**Finding the pressure that gives PbSe (rock salt) the wanted minimum direct gap**

This search looks for the pressure at which the minimum direct gap of PbSe (rock salt) hits 0.361 eV to within 0.020 eV, using r2SCAN as implemented in GPAW. Calculations can be done at 0, 2, 4 and 6 GPa, and at no other setting.

At 0 GPa the result is 0.609 eV.

The first run sat at one end of the available range and came out too high, so only settings on one side remain. The next run uses 4 GPa and gives 0.366 eV. That meets the target of 0.361 eV within the tolerance, so no further runs are needed.